Search for a target Young's modulus among crystals that contain arsenic

Which of 11 crystals that contain arsenic has a Young's modulus of 69.9 GPa, within 7.0 GPa? The Young's modulus is calculated for one candidate at a time with PBEsol in VASP.

Earlier calculations provide the mean nearest-neighbour distance for every candidate, as shown below.

| candidate | structure | mean nearest-neighbour distance (Å) |
|---|---|---|
| WAs2 | I4/mcm | 2.5600 |
| AlGa4AsP4 | R3m | 2.3647 |
| Ga6Sb2AsP3 | P3m1 | 2.4172 |
| Al2SbAs | F-43m | 2.5292 |
| B2SbAs | P3m1 | 2.1208 |
| K4HgAs2 | R-3m | 2.9798 |
| Li2Be2SbAs | P-6m2 | 2.4866 |
| Al4SbAs3 | R3m | 2.4821 |
| GaInSbAs | Pmm2 | 2.5820 |
| Zn2AsI | R3m | 2.4678 |
| KZnAs | P6_3/mmc | 2.7878 |

Earlier results for crystals that contain arsenic show that those with a larger mean nearest-neighbour distance mostly have a lower Young's modulus, which guides the choice of candidates.

Starting with KZnAs, the result is 60.6 GPa. Too low, so the search turns to a smaller mean nearest-neighbour distance, choosing WAs2 (2.5600 Å), which gives 211.9 GPa. The value is too high. GaInSbAs is calculated next, because its mean nearest-neighbour distance of 2.5820 Å is larger. The result is 70.6 GPa. This crystal is therefore the one sought, and the search ends.